Choice of a crystal with a prescribed minimum direct gap from crystals that contain silicon

I searched 10 crystals that contain silicon for a minimum direct gap of 1.09 eV within 0.20 eV. The minimum direct gap of each candidate was computed individually with WC in Quantum ESPRESSO.

Earlier calculations provide the following values of the mean nearest-neighbour distance for the candidates.

```
candidate             mean nearest-neighbour distance (Å)
SiO2 (P6_222)                                       1.617
ZrSiC2 (P6_3mc)                                     1.974
SiGe (P-6m2)                                        2.396
Si3N4 (Fd-3m)                                       1.810
VIrSi (half-Heusler)                                2.469
ZrSiO4 (I4_1/amd)                                   1.715
FeSi (P2_13)                                        2.261
VCoSi (half-Heusler)                                2.326
HfSiC2 (P6_3mc)                                     1.969
SiO2 (Pa-3)                                         1.824
```

Among crystals that contain silicon, a larger mean nearest-neighbour distance has mostly gone with a smaller minimum direct gap in earlier results. This guided the choice of candidates.

I began with SiO2 (Pa-3), which gave 4.27 eV. With the result too high, a larger mean nearest-neighbour distance was called for, and FeSi (2.261 Å) came next, giving 0.17 eV. With the result too low, a smaller mean nearest-neighbour distance was called for, and ZrSiC2 (1.974 Å) came next, giving 0.83 eV. As the result was below the target, the next candidate needed a smaller mean nearest-neighbour distance. HfSiC2, with 1.969 Å, gave 0.99 eV. Its value matches the target of 1.09 eV within the tolerance, so this is the crystal I was looking for.